The question here: at what strain along [110] under uniaxial stress does the mean nearest-neighbour distance of AlBSb2 (P-4m2) reach 2.4494 Å, within 0.0007 Å? We answer it with PBE calculations in CP2K. Calculations can be done at -1.2, 0, +1.2 and +2.4 % and at no other settings.

Starting at 0 %, we obtain 2.4452 Å. So far the result is too low. We know that stretching a crystal usually moves its atoms apart. That points us to +2.4 %, and this run gives 2.4550 Å.

The last two runs, joined by a straight line, point to roughly +1.0 %. We take +1.2 %, the nearest option, which gives 2.4498 Å. That is within the tolerance, so the search ends here after three runs.

The following table gathers the runs discussed above and keeps the order in which they were run.

| strain (%) | mean nearest-neighbour distance (Å) |
|---|---|
| 0 | 2.4452 |
| 2.4 | 2.4550 |
| 1.2 | 2.4498 |